This search looks for the strain along [001] under uniaxial stress at which Ge2N2O (Cmc2_1) reaches a density of 4.377 g/cm³, within 0.006 g/cm³. I ran the calculations with PET-OMat-S in UPET 0.3.1. The available settings are limited to -1.2, 0, +1.2 and +2.4 %, and I have no runs at any other value.

I began with a run at 0 %, which gave 4.397 g/cm³. The value so far is too high. Since stretching a crystal usually lowers its density, I moved to +2.4 %, which gave 4.330 g/cm³.

From a straight line through the last two runs I expected the target near +0.7 %. The run at +1.2 %, the nearest setting, gave 4.376 g/cm³. The result lies within the tolerance of the target, so no further runs are needed.

The table below lists all runs described above in the order in which I made them.

```
strain (%)  density (g/cm³)
0                     4.397
2.4                   4.330
1.2                   4.376
```